Exercise: at which thickness of a film with (100) faces does the band gap of Cd3SeS2 (Imm2) reach 2.21 eV, within 0.04 eV? We answer this with calculations using PBEsol in GPAW 26.7.0. Structure relaxation was done earlier, with r2SCAN. The runs can be done at 4.2, 6.3, 8.4 and 10.4 Å. No other settings are possible.

The first run is at 6.3 Å. It gives 1.68 eV. We are too low, but one run cannot show the way. The next run is at 8.4 Å. It gives 1.57 eV.

The direction was wrong. A run on the other side, at 4.2 Å, gives 2.21 eV. This value is close enough to the target of 2.21 eV. The search stops here.